Target: a uniaxial stress of -0.770 GPa for AlAgS2 (P3m1), to within 0.100 GPa, by varying the strain along [11-20] under uniaxial stress. Calculations were done with PBEsol in VASP. Only -1, -0.5, +0.5 and +1 % can be used as settings for the runs.

Starting at +0.5 %, we obtain 0.528 GPa.

More stretching needs more tensile stress, as is well established. With the value too high, the search moves to -1 % and obtains -1.121 GPa.

Drawing a straight line through the last two results suggests about -0.68 %. The nearest setting we can use is -0.5 %, giving -0.551 GPa.

The search ends without a match. The results for -1 % and -0.5 %, which are neighbours, bracket -0.770 GPa, yet both fall outside the tolerance. -0.5 % comes closest with -0.551 GPa. Linear interpolation puts the target at about -0.69 %.